The task: among 10 crystals of space group P-6m2, find one whose volume per atom is 32.79 Å³, within 0.80 Å³. We run MACE-MPA-0+D3(BJ) in MACE for one crystal at a time. For each candidate we already know the mean atomic mass. The table lists it.

```
candidate,mean atomic mass (u)
Sc2AlBiO6,42.19
AlInTe2,99.25
GaInS2,62.17
K3BrCl2,44.68
NaZnCO3F,23.91
AlGaIn2S6,51.87
K2Hg2SbAs,112.68
MoSnS4,57.15
Ga2InCuO4,47.73
AlB3N4,14.43
```

To choose, we use what earlier results show for crystals of space group P-6m2. Those with a higher mean atomic mass mostly have a larger volume per atom as well. We start with GaInS2. The result is 24.08 Å³. That is too low. So next we pick a crystal with a higher mean atomic mass: AlInTe2, at 99.25 u. It gives 32.83 Å³. So the search ends here, after two runs. This is the crystal we wanted.